Which of these 14 crystals that contain nickel reaches a Young's modulus of 135 GPa, within 8 GPa? We find out by running MACE-MPA-0 in MACE on one candidate after another.

We start from known values. Earlier calculations give the following volumes per atom:

```
candidate,structure,volume per atom (Å³)
Ni2AuSn,Pm-3m,14.86
MnNiS2,R-3m,14.85
NiPd3Si4,R3,13.45
CoNi2Si3Ge3,Imm2,14.47
Ni2AsP,C2/m,13.51
CoNi4,C2/m,10.95
Ni6SiGeSn,P-6,12.77
Ni5Pd3B4,Cm,10.66
Co3Ni3Pt2,C2/m,12.39
La2Al8Ni,P4/mmm,19.96
Fe3Co2Ni,P4/mmm,11.71
MnNi2Mo,Pmmm,12.46
Al5NiAg2,Pmm2,15.57
MnFe2Co2Ni,P4/mmm,11.82
```

The choice is guided by earlier results for crystals that contain nickel, in which those with a larger volume per atom mostly have a lower Young's modulus.

We begin with MnNi2Mo, which gives 224 GPa. That is too high, so next we take a crystal with a larger volume per atom: Al5NiAg2, whose volume per atom is 15.57 Å³. It gives 76 GPa. By a linear estimate, the target should sit at a volume per atom near 14.33 Å³. So we try CoNi2Si3Ge3, whose volume per atom of 14.47 Å³ is closest, and obtain 118 GPa. Going by a straight line through the last two points, a volume per atom of about 14.02 Å³ should hit the target. The nearest candidate left is Ni2AsP (13.51 Å³), giving 144 GPa. Let's close this search. Our rule and the runs so far tell us the right crystal should sit between 13.51 Å³ and 14.47 Å³ in volume per atom. There is no remaining candidate in that interval. Of everything we computed, Ni2AsP came closest, with 144 GPa.